Among 13 crystals that contain mercury, which reaches a bulk modulus of 89 GPa to within 2 GPa? SIESTA 5.4.2 calculations with WC, one candidate at a time, will tell. The volume per atom of each candidate is known from earlier calculations:

```
candidate     structure  volume per atom (Å³)
Na4HgAs2           R-3m                 27.87
HgCdSe2           P-4m2                 29.27
Hg2SeS             R-3m                 21.62
MgHgSe2            P3m1                 28.31
Na4HgSb2           R-3m                 33.04
Cu2HgSiTe4        I-42m                 28.01
Hg3TeS2           I-4m2                 28.58
HgSe2              Pa-3                 24.98
MgHgS2            P-4m2                 24.43
HgSe        zinc blende                 29.84
Hg3PbTe4          P-43m                 36.63
CdHg3Se4          P-43m                 29.14
Na2HgSI          P4/mmm                 29.77
```

The volume per atom serves as a guide here, since earlier results for crystals that contain mercury show that a larger volume per atom mostly comes with a lower bulk modulus. HgSe2 comes first and gives 65 GPa. Too low, so next comes a crystal with a smaller volume per atom: Hg2SeS, at 21.62 Å³. It gives 88 GPa. The crystal fits the target 89 GPa. The search is finished.